Lattice parameter a of ZrHf2Pb3O9 (P4/mmm) as a function of pressure

Target: a lattice parameter a of 4.0622 Å for ZrHf2Pb3O9 (P4/mmm), within 0.0030 Å. Setting varied: pressure. Method: LDA in SIESTA. Values are available at 0, 2.5, 5 and 10 GPa. Other settings have no entries.

The search begins at 0 GPa, with a result of 4.0951 Å. The current value is too high. The next setting is 2.5 GPa, because pressure usually shortens the lattice parameters. The result is 4.0777 Å.

The last two runs give a linear estimate of about 4.7 GPa. The next run is at 5 GPa, the nearest available setting. It gives 4.0613 Å. This is within the tolerance. The search ends here.